Which of 11 films with (11-20) faces that contain carbon has a surface energy of 2.1 J/m², within 0.1 J/m²? To find out, the surface energy was calculated for one candidate after another with PBEsol in GPAW.

Values of the mean nearest-neighbour distance from earlier calculations are available for all the candidates and are listed in the table.

```
candidate          crystal structure   film  mean nearest-neighbour distance (Å)
Si4Ge2SnC3(11-20)               P3m1  6.9 Å                               1.9807
Si3Ge4C(11-20)                  P3m1  5.6 Å                               2.2373
Ti2CO(11-20)                    R-3m  6.0 Å                               2.0288
MoSiC2(11-20)                    R3m  4.6 Å                               1.8734
Ca2Y2As2C(11-20)               P-6m2  6.2 Å                               2.5532
Ge5C(11-20)                     P3m1  3.8 Å                               2.1640
Si2Ge5C(11-20)                  P3m1  5.7 Å                               2.2378
Ga2CS(11-20)                     R3m  7.0 Å                               2.0551
AlInTeC(11-20)                   R3m  3.6 Å                               2.1734
VSiC2(11-20)                     R3m  9.3 Å                               1.8641
Si3SnC4(11-20)                  P3m1  4.8 Å                               1.8556
```

The choice of candidates was guided by earlier results for films with (11-20) faces that contain carbon, in which a larger mean nearest-neighbour distance is mostly accompanied by a lower surface energy.

For the first candidate, Si2Ge5C(11-20), the surface energy is 0.6 J/m². Since the result is too low, I moved to MoSiC2(11-20), whose mean nearest-neighbour distance is smaller at 1.8734 Å, and this gives 2.1 J/m². This lies close enough to the target of 2.1 J/m², so the search ended with this crystal after two runs.